At which pressure does the mean nearest-neighbour distance of HfWO5 (Pmn2_1) come to 1.874 Å, within 0.001 Å? Calculations with TPSS in VASP 6.6.1 are used to answer this. Calculations are available only at the following settings: 0, 4, 8 and 16 GPa.

At 4 GPa, the first run yields 1.896 Å.

It is known that pressure usually brings the atoms closer together. As the value was too high, the search moved to 8 GPa, and the result was 1.888 Å.

A linear estimate based on the last two runs points to about 15.0 GPa, and the nearest available setting, 16 GPa, yields 1.874 Å.

This lies within the tolerance of the target value, and the search ends here.